# Matching a required maximum zone-centre phonon frequency without LO shift within a set of crystals that contain nickel

Search over 10 crystals that contain nickel for a maximum zone-centre phonon frequency without LO shift of 670.25 cm⁻¹, to within 20.00 cm⁻¹. Calculations: r2SCAN+rVV10 in the unnamed code, one crystal at a time.

Known mean atomic mass for all candidates:

| candidate | structure | mean atomic mass (u) |
|---|---|---|
| NiCu2Bi | Heusler | 99 |
| Fe2Ni | antifluorite | 57 |
| NiO2 | P-3m1 | 30 |
| NiB | Cmcm | 35 |
| Rb2NiTe2 | Immm | 97 |
| AlNiCu2 | Heusler | 53 |
| NiCu2Pb | Heusler | 98 |
| Al3NiPt | P3m1 | 67 |
| YNiBi | half-Heusler | 119 |
| Ni2SeS | P-6m2 | 57 |

For crystals that contain nickel, a higher mean atomic mass has mostly gone with a lower maximum zone-centre phonon frequency without LO shift in earlier results. This guides the choice here.

Run 1: NiCu2Pb, with a maximum zone-centre phonon frequency without LO shift of 178.01 cm⁻¹. Since the last result is too low, tried NiO2 (a lower mean atomic mass, 30 u) and got 682.12 cm⁻¹. Match found: this is the crystal that was looked for. Search closed.